At which biaxial strain in the (0001) plane does the volume per atom of GaCuO2 (P6_3/mmc) reach 11.249 Å³, within 0.030 Å³? This is answered here by calculations with PET-MAD-S 1.6 in UPET. Calculations are available only at the following settings: -1, 0, +1 and +2 %.

A first calculation at −1 % yields 10.729 Å³.

Because stretching a crystal usually gives it more volume, a result that is too low tells us which side to search on. The next run uses 0 % and gives 10.904 Å³.

A linear estimate from the last two results puts the target near +2.0 %. We run the closest available setting, +2 %, and obtain 11.253 Å³.

This meets the target within the tolerance, and the search stops after three runs.